Problem: find one of 16 crystals that contain germanium with a maximum zone-centre phonon frequency without LO shift of 875.87 cm⁻¹, allowing 30.00 cm⁻¹. Calculations use PBE in GPAW 26.7.0, one candidate at a time.

Known values of the mean atomic mass for the candidates are as follows.

```
candidate           mean atomic mass (u)
Co3IrSi3Ge (R3)                       66
ZnCo2Ge (Heusler)                     64
Hf3Ge2 (P4/mbm)                      136
Mg4SiGe (R-3m)                        33
Cu2GeO2 (C2/c)                        46
CaGaGeH (P3m1)                        46
GeSn (wurtzite)                       96
Si3Ge (P2_1/m)                        39
ZrTiGe2O6 (Amm2)                      38
Si2GeC (Pmm2)                         35
SiGe (Pmma)                           50
Ge2B13 (R-3m)                         19
SiGe3 (P6_3mc)                        61
GePb2C (P3m1)                        125
TaAlGe2O6 (P4/mmm)                    45
SiGe2C3 (Cm)                          35
```

In earlier results for crystals that contain germanium, crystals with a higher mean atomic mass mostly have a lower maximum zone-centre phonon frequency without LO shift. This rule, which applies to crystals that contain germanium, directs the search. We begin with ZnCo2Ge and obtain 237.47 cm⁻¹. This is too low, so a crystal with a lower mean atomic mass is tried next: Ge2B13, whose mean atomic mass is 19 u. It gives 933.43 cm⁻¹. A straight line through the last two results puts the target at a mean atomic mass of about 23 u. Of the remaining candidates, Mg4SiGe comes nearest (33 u). It gives 278.93 cm⁻¹. The search stops here after three runs. The rule and the data collected up to this point place the mean atomic mass of the wanted crystal between 19 u and 33 u, and none of the remaining candidates falls in that range. Of all results, Ge2B13's value of 933.43 cm⁻¹ came closest.